**Screening crystals of space group P3m1 for a given longitudinal speed of sound**

The aim is to find which of 16 crystals of space group P3m1 has a longitudinal speed of sound of 3.16 km/s, to within 0.20 km/s. The longitudinal speed of sound is calculated for one candidate at a time with MACE-MPA-0 in MACE. The table below lists the known mean atomic mass of each candidate.

```
candidate       mean atomic mass (u)
TlAgSe2                        117.5
Zn2TeSe                         84.3
Zn2CdCuO4                       46.3
Co2BrN                          52.9
AlGa2SbN2                       52.7
ScAlN2                          25.0
Si11Sn                          35.6
Al3NiCuPt                       66.4
In2Co3Cu3Ag3Pd                  85.6
MgCu3O4                         34.9
ZnHg3Se2S2                     111.2
Mg2ZnCdAgAu                     88.5
FeMoBiP                         97.9
Al2CuRh2                        64.7
NiRu2SiGe2                      72.4
Si3Ge                           39.2
```

For crystals of space group P3m1, previous results indicate that the longitudinal speed of sound is mostly lower where the mean atomic mass is higher, and the search makes use of this.

A first calculation, for AlGa2SbN2, returns 4.45 km/s.

With the value above the target, a candidate with a higher mean atomic mass is needed, and NiRu2SiGe2 (72.4 u) gives 4.86 km/s.

With NiRu2SiGe2 the value drifted away from the target instead of approaching it. This indicates that the mean atomic mass is not the whole story, and the search continues. Since the result is above the target, FeMoBiP is chosen next for its higher mean atomic mass of 97.9 u. Its result is 4.13 km/s.

This is too high, so a crystal with a higher mean atomic mass comes next: TlAgSe2, whose mean atomic mass is 117.5 u. It gives 2.74 km/s.

Linear estimate from the last two results: mean atomic mass about 111.6 u. Closest remaining candidate: ZnHg3Se2S2, at 111.2 u. Result: 2.99 km/s.

That matches the target of 3.16 km/s to within tolerance, so this crystal is the one sought, found after five runs.